Question: at which thickness of a film with (110) faces does the minimum direct gap of CdCN2 (I-42d) reach 2.632 eV, within 0.020 eV? Calculations with PBEsol in GPAW answer it. Runs are available only at 3.4, 6.9, 10.3 and 13.8 Å.

First run: 3.4 Å, giving 3.163 eV. First run: extreme setting, value too high. Remaining settings lie on one side. Run at 6.9 Å gives 2.966 eV. Right direction, but not far enough. So the next run is at 10.3 Å. Result: 2.678 eV. That step was too small. The next run goes further, to 13.8 Å. It gives 2.619 eV. This meets the target of 2.632 eV. No further runs.